Which of 11 films with (11-20) faces comes to a surface energy of 1.528 J/m², give or take 0.090 J/m²? To find out, PET-OMAD-S calculations in UPET 0.3.1 are run for one candidate at a time. Values of the mean nearest-neighbour distance from earlier calculations are available for all candidates and are shown below.

| candidate | crystal structure | film | mean nearest-neighbour distance (Å) |
|---|---|---|---|
| CuAuPdSn2(11-20) | P3m1 | 4.4 Å | 2.6452 |
| InAlN2(11-20) | R3m | 6.6 Å | 1.9016 |
| Zn2TeSe(11-20) | P3m1 | 8.4 Å | 2.4449 |
| CuAuSnBi(11-20) | P3m1 | 8.7 Å | 2.6542 |
| TaNbN2(11-20) | P-6m2 | 7.3 Å | 2.1169 |
| Al2Ga2Sb3As(11-20) | R3m | 4.3 Å | 2.5396 |
| Li5Mg(11-20) | P-6m2 | 6.1 Å | 2.9549 |
| Mg2ZnTe2S(11-20) | P3m1 | 4.3 Å | 2.4906 |
| B2PN(11-20) | R3m | 7.2 Å | 1.6306 |
| ZrHfN2(11-20) | P-6m2 | 9.4 Å | 2.1606 |
| Ba2ScTaS6(11-20) | R-3 | 10.6 Å | 2.5149 |

The choice is guided by earlier results for films with (11-20) faces, in which the surface energy mostly falls as the mean nearest-neighbour distance rises.

The search opens with Mg2ZnTe2S(11-20), for which the result is 0.174 J/m². As the result is too low, the search moves to a smaller mean nearest-neighbour distance and takes InAlN2(11-20) (1.9016 Å), which comes out at 1.530 J/m². This meets the target of 1.528 J/m² within the tolerance, so this crystal is the match, after two runs.